Task: search 8 crystals that contain iridium for a band gap of 1.31 eV within 0.04 eV, running evGW0@r2SCAN in VASP for one candidate at a time. Structures: relaxed with r2SCAN before the calculations reported here. Known beforehand is the mean atomic mass of every candidate:

```
candidate              mean atomic mass (u)
TaIrSn (half-Heusler)                 164.0
NaIrS2 (P-3m1)                         69.8
TaIrGe (half-Heusler)                 148.6
IrSbSe (P2_13)                        131.0
TaIrSi (half-Heusler)                 133.8
LiIrS2 (P-3m1)                         65.8
IrSbTe (P2_13)                        147.2
KIrS2 (P-3m1)                          73.9
```

Use the trend found earlier for crystals that contain iridium: a higher mean atomic mass mostly means a smaller band gap. The first candidate is LiIrS2, with a band gap of 1.99 eV. To bring the value down, we choose a higher mean atomic mass. IrSbSe has 131.0 u and gives 1.46 eV. A straight line through the last two results puts the target at a mean atomic mass of about 149.5 u. Of the crystals left, TaIrGe comes nearest (148.6 u), and it gives 1.31 eV. Its value matches 1.31 eV within the tolerance, so this is the crystal looked for.